# Search over pressure for a target volume per atom in NbN (wurtzite)

The objective was a volume per atom of 12.340 Å³ (tolerance 0.020 Å³) for NbN (wurtzite), adjusted through the pressure. Runs were done in GPAW with PBEsol. Runs were restricted to 0, 3, 6 and 9 GPa.

The starting point was 0 GPa. The result was 12.795 Å³. It was known that pressure lowers the volume per atom. As the current value was too high, the search moved to 6 GPa, which gave 12.482 Å³. A straight line through the last two runs reached the target at about 8.7 GPa. The nearest available setting was 9 GPa, which gave 12.338 Å³. This was within the tolerance, and the search ended after three runs.